### Volume per atom of Hf3Nb3C4 (P3m1) as a function of pressure

At which pressure does the volume per atom of Hf3Nb3C4 (P3m1) reach 13.3 Å³, within 0.1 Å³? We answer this with calculations using PBEsol in Quantum ESPRESSO. Runs can be done at 0, 4, 8, 12 and 16 GPa, and at no other setting.

Run 1 is at 16 GPa and gives 12.9 Å³. At this point the result is too low. It is known that pressure lowers the volume per atom. Applying this, the next setting is 12 GPa, and the run gives 13.1 Å³. A linear estimate from the last two runs puts the target near 8.0 GPa. We use the closest available setting, 8 GPa. It gives 13.3 Å³. This lies within the tolerance around the target, and the search is complete after three runs.

The table below lists all runs described above, in the order in which they were made.

| pressure (GPa) | volume per atom (Å³) |
|---|---|
| 16 | 12.9 |
| 12 | 13.1 |
| 8 | 13.3 |